A value of the strain along [010] under uniaxial stress is sought for which AlGaIn8As10 (Cm) has a mean nearest-neighbour distance of 2.570 Å, within 0.001 Å. The mean nearest-neighbour distance is calculated with PBEsol using VASP. Only the settings -2, -1, 0, +1 and +2 % can be used for runs.

At 0 %, a value of 2.565 Å is obtained. A value that is too low has been obtained up to this point. Given that stretching a crystal usually moves its atoms apart, the next run is made at +2 %. The result is 2.570 Å. The target of 2.570 Å is thus reached within the tolerance, and the search ends here.